We asked at which thickness of a film with (110) faces the minimum direct gap of Ba3ZnN2O (P4/mmm) reaches 1.453 eV, to within 0.010 eV, and answered this with HSE06 calculations in the unnamed code. Only the settings 5.7, 8.6, 11.5 and 14.4 Å are accessible in these calculations.

Starting at 14.4 Å, we obtain 1.257 eV. Because the first run was made at an extreme setting and its value came out too low, the search can move in one direction only. With 8.6 Å, the result is 1.422 eV.

This moved toward the target but fell short of it. Going further, to 5.7 Å, gives 1.447 eV. This is within the tolerance, so the search is complete.